This section describes a search: at which biaxial strain in the (001) plane does the band gap of Zr3HfO8 (Amm2) come to 4.16 eV, within 0.01 eV? The calculations were done with PBE, using GPAW 26.7.0. Keep in mind that calculations can be run only at -1.5, -1, -0.5 and 0 %, so the answer has to be one of these settings.

The search begins at 0 %, with a result of 4.12 eV. Because the first run already sat at the end of the range and came out too low, every remaining setting lies on one side of it. We therefore continued with -0.5 % and obtained 4.17 eV. The result lies within the tolerance, which completes the search after two runs. An interpolation between the runs suggests that exactly 4.16 eV lies at about -0.400 %.